Using PBE in GPAW, I calculate the effective hole mass of one candidate at a time until one of 12 crystals of space group Cc reaches 0.712 mₑ, within 0.070 mₑ.

I start from the band gap of each candidate, known from earlier calculations:

```json
[
  {"candidate": "AlAgSeS", "band gap (eV)": 1.439},
  {"candidate": "AlAgTeSe", "band gap (eV)": 1.009},
  {"candidate": "In2Se3", "band gap (eV)": 0.616},
  {"candidate": "BiSbSe3", "band gap (eV)": 0.688},
  {"candidate": "Al3AsP2", "band gap (eV)": 1.545},
  {"candidate": "GaSbSe3", "band gap (eV)": 1.113},
  {"candidate": "ScInTe3", "band gap (eV)": 1.114},
  {"candidate": "AgHgAsS3", "band gap (eV)": 1.214},
  {"candidate": "Hf2SiN4", "band gap (eV)": 2.279},
  {"candidate": "BaLiB3S6", "band gap (eV)": 2.791},
  {"candidate": "GaCuSeS", "band gap (eV)": 0.303},
  {"candidate": "AlP3O9", "band gap (eV)": 5.694}
]
```

Among crystals of space group Cc, a larger band gap mostly goes with a larger effective hole mass, as earlier results show. This tells me which candidate to try.

I begin the search with Hf2SiN4 and obtain an effective hole mass of 2.083 mₑ. The result lies above the target. Next I take GaCuSeS, with a smaller band gap of 0.303 eV, and obtain 0.197 mₑ. From the last two results, a straight line suggests a band gap near 0.843 eV. I take BiSbSe3, the nearest of those left at 0.688 eV, and obtain 0.675 mₑ. This crystal meets the requirement, so no further candidates need to be checked.